For Ge3Sn (P-3m1), the aim is to find the thickness of a hydrogen-capped film with (10-10) faces at which the electron affinity comes to 3.825 eV within 0.020 eV. Calculations with PBEsol, carried out in the unnamed code, settle the matter. The calculations, however, can be carried out only at the settings 3.6, 7.2, 10.8 and 14.4 Å, and the answer must therefore be sought among these values.

At 14.4 Å, the starting point, the result is 4.073 eV. The search began at an end of the available settings, where the result proved too high. With every remaining option on the opposite side, the natural next step was 7.2 Å, and it produced 3.814 eV. With 3.814 eV at 7.2 Å, the target of 3.825 eV is met, and the search ends after two runs.